We want to find the strain along [100] under uniaxial stress at which the volume per atom of Cu4SbAs (P4mm) reaches 14.766 Å³, within 0.010 Å³. We answer this with calculations using PBEsol in VASP 6.6.1. The runs are limited to -2, -1, 0, +1 and +2 %.

The first result, at 0 %, is 14.820 Å³.

It is known that stretching a crystal usually gives it more volume. The current value is too high, so the next setting was −1 %. This run gave 14.763 Å³.

This is within the tolerance, and the search is finished.